**Dependence of the density of Zn2SiGeN4 (P2_1) on share of Zn replaced by Mg**

For Zn2SiGeN4 (P2_1), the aim is a density of 4.9 g/cm³ within 0.2 g/cm³, reached by varying the share of Zn replaced by Mg. The runs use LDA in CP2K. Calculations are available only at the settings 0, 25, 75 and 100 %.

At 75 %, the initial run gives 4.3 g/cm³.
The result lies below the target. Since one run alone does not indicate the direction, a second run follows at 0 %, giving 5.7 g/cm³.
By a linear estimate through the last two points, the target lies at about 43 %. The next run therefore uses 25 % and gives 5.2 g/cm³.
The search concludes without success. The target of 4.9 g/cm³ lies between the values for the adjacent settings 25 % and 75 %, and both miss it by more than the tolerance. The closer value, 5.2 g/cm³, belongs to 25 %. A linear estimate puts the required setting at about 42 %.